# Finding the strain along [0001] under uniaxial stress that gives Mg4Zn3O7 (R-3m) the band gap we want

Which strain along [0001] under uniaxial stress gives Mg4Zn3O7 (R-3m) a band gap of 2.550 eV, to within 0.007 eV? We find out by calculating with LDA in CP2K 2026.2. We take the crystal structures as relaxed beforehand with PBEsol, and compute everything here on top of them. The runs are limited to 0, +0.75, +1.5 and +2.25 %, and nothing in between.

Running first at 0 %, we get 2.643 eV. Starting at an end of the range, we get a value that is too high. That leaves one direction to search in. +1.5 % comes next and gives 2.551 eV. This one lands close enough to 2.550 eV, inside the tolerance, and the search ends.